**Search for a target ionisation energy among films with (100) faces**

The aim is to find, among 9 films with (100) faces, one with an ionisation energy of 5.779 eV within 0.040 eV. Candidates are calculated one after the other with PBEsol in SIESTA. The structures used here had been relaxed with PBE in a previous step.

The table below lists the band gap of each candidate from earlier calculations.

| candidate | crystal structure | film | band gap (eV) |
|---|---|---|---|
| GaInAs2(100) | C2 | 8.4 Å | 1.033 |
| Li3AgBrCl3(100) | I4mm | 12.9 Å | 2.670 |
| GaAlN2(100) | – | 10 Å, Al at the surface | 2.365 |
| Al2Ga3SbN6(100) | – | 10 Å, Sb at the surface | 2.204 |
| SiO2(100) | Pna2_1 | 5.1 Å | 5.806 |
| AlIn2As2N(100) | Imm2 | 3.8 Å | 0.743 |
| Al6Sb2AsP3(100) | C2 | 6.1 Å | 0.349 |
| CaMgH4(100) | P2_1/m | 11.5 Å | 2.432 |
| MgBe2Pb2S5(100) | C2/m | 6.4 Å | 0.656 |

The choice is guided by earlier results for films with (100) faces, in which a larger band gap mostly coincides with a higher ionisation energy.

1. For the first candidate, AlIn2As2N(100), the ionisation energy comes out as 4.924 eV.
2. Below the target, the search moves to a larger band gap and takes Al2Ga3SbN6(100) (2.204 eV). This gives 5.107 eV.
3. This is too low, so a crystal with a larger band gap is next: Li3AgBrCl3(100), with a band gap of 2.670 eV. It gives 5.790 eV.

This result lies within the tolerance, so this crystal is the one looked for.